At which pressure does the maximum zone-centre phonon frequency without LO shift of ZrO2 (P4_2/nmc) come to 668.1 cm⁻¹, within 1.0 cm⁻¹? We answer this with PBEsol calculations in the unnamed code. The available settings are limited to 0, 1.5, 3 and 6 GPa.

Starting at 0 GPa gives 639.7 cm⁻¹. Since the first run, at an extreme setting, came out too low, settings on only one side are left. Next: 1.5 GPa, giving 647.0 cm⁻¹.

By a straight line through the last two points, the target lies near 5.8 GPa. At 6 GPa, the closest available, the result is 667.7 cm⁻¹. This is within tolerance of the target, so the search ends.

Summary of all runs so far, in the order they were made:

| pressure (GPa) | max. phonon at Γ, no LO shift (cm⁻¹) |
|---|---|
| 0 | 639.7 |
| 1.5 | 647.0 |
| 6 | 667.7 |